### Finding the pressure at which AlP (wurtzite) reaches a target minimum optical phonon frequency

At which pressure the minimum optical phonon frequency of AlP (wurtzite) comes to 89.3 cm⁻¹, within 0.9 cm⁻¹, is settled here by calculations with PBEsol in VASP. Only the settings 0, 2, 4 and 8 GPa were available for the runs.

First, 0 GPa is tried, giving 97.8 cm⁻¹.

A value that is too high at an end of the range leaves just one direction to go. So the search moves to 4 GPa. This run gives 89.3 cm⁻¹. Here the tolerance is met, and the search stops after two runs in total.